**Matching a target effective hole mass among crystals of three elements**

This search looked for a crystal among 8 crystals of three elements whose effective hole mass came to 0.701 mₑ within 0.020 mₑ, calculating each candidate in turn with PBEsol in FLEUR. The geometries used here came from an earlier relaxation with PBE+D3(BJ). The following table gives the band gap of the candidates, as found in earlier calculations.

```
candidate  structure  band gap (eV)
ZnSnO2          I4mm           1.12
Sc2Zn2S5       P-3m1           1.11
InAgI4          P2/m           0.47
WMoO4          P-6m2           0.44
InSbS3          C2/m           0.91
SnPbP2           R3m           0.38
Zr2SeS3         P3m1           0.32
ZnSnO2        P4/nmm           1.25
```

Earlier results for crystals of three elements had shown that those with a larger band gap mostly had a larger effective hole mass. This guided the choice of candidates.

1. SnPbP2 was calculated first and gave 0.399 mₑ.
2. This was too low, so a crystal with a larger band gap came next: InSbS3, with 0.91 eV. It gave 0.695 mₑ.

InSbS3 gave 0.695 mₑ, which met the target of 0.701 mₑ, and the search ended after two runs.